Using VASP with rSCAN, we search for the biaxial strain in the (100) plane that brings the density of SiGe (Pmma) to 4.03 g/cm³ within 0.01 g/cm³. No setting other than -3, -2, -1 and 0 % can be sampled.

At -1 %, the initial calculation yields 3.97 g/cm³. The value obtained so far is too low. It is known that stretching a crystal usually lowers its density, so the search moves to -3 % and obtains 4.09 g/cm³. A straight line through the last two runs reaches the target at about -2.0 %. The nearest available setting, -2 %, gives 4.03 g/cm³. This value falls inside the tolerance, which concludes the search.